I searched for the share of In replaced by Al that gave ScInN2 (Cm) a formation energy of −1.772 eV/atom within 0.030 eV/atom, calculating each setting with r2SCAN in VASP 6.6.1. The set of settings open to calculation was 0, 33.3, 66.7 and 100 %, and nothing else.

The first run, at 66.7 %, gave −1.453 eV/atom. The value was above the target, but a single run gave no direction, so I tried 100 % as well. That gave −1.752 eV/atom. The result was within the tolerance, which ended the search after two runs.